Goal: a formation energy of -0.465 eV/atom, with a tolerance of 0.090 eV/atom. Candidates: 11 crystals that contain magnesium. Method: PBEsol in Quantum ESPRESSO 7.5, one crystal per run. The volume per atom of every candidate is known from earlier calculations and listed below.

| candidate | structure | volume per atom (Å³) |
|---|---|---|
| Mg3Sb2 | Pn-3m | 28.709 |
| Mg3Cd2O5 | I4/mmm | 11.136 |
| MgZrAl2O6 | P4/mmm | 9.532 |
| MgCdHgTe3 | P3m1 | 34.144 |
| Mg5ZnO6 | Cmmm | 9.420 |
| MgSc4CdSe8 | F-43m | 24.635 |
| Mg3HgTe4 | R3m | 33.709 |
| Mg3Zn2S5 | Immm | 16.738 |
| Mg4TlAg3 | Im-3m | 18.884 |
| Mg5Hg2TeS6 | R3m | 24.716 |
| MgCdO2 | Pm | 13.977 |

In earlier results on crystals that contain magnesium, volumes per atom and formation energies mostly rise together: a larger volume per atom, a higher formation energy. That guides the choice. First up: Mg3HgTe4. Result: -0.640 eV/atom. To bring the value up, the next candidate has a larger volume per atom: MgCdHgTe3 (34.144 Å³). It returns -0.430 eV/atom. The search ends here, after two runs. This crystal is the one sought.